The question is at which strain along [001] under uniaxial stress the volume per atom of SrSnO3 (cubic perovskite) reaches 14.17 Å³, within 0.02 Å³. Calculations with rev-vdW-DF2 in CP2K answer it. The available settings are limited to -2, -1, 0, +1 and +2 %.

At +1 %, the first run gives 14.08 Å³. The last value was too low. It is known that stretching a crystal usually gives it more volume. We therefore try +2 %. With this setting the result is 14.17 Å³. That meets the target of 14.17 Å³. No further runs are needed.